The question addressed here is what biaxial strain in the (111) plane gives ScAl (CsCl type) a Fermi velocity of 4.508 ×10⁵ m/s, to within 0.004 ×10⁵ m/s. Each step is a calculation with PBEsol, carried out in the unnamed code. The available settings are limited to 0, +1.5, +3 and +4.5 %.

Run 1 is at 0 % and gives 4.537 ×10⁵ m/s. The first run used a setting at one end of the available range, and its value was too high. Only settings on one side therefore remain, and the next is +3 %, which gives 4.488 ×10⁵ m/s.

A straight line through the last two runs reaches the target at about +1.8 %. The nearest available setting is +1.5 %, which gives 4.510 ×10⁵ m/s. The value is accepted, being within the tolerance, and the search ends.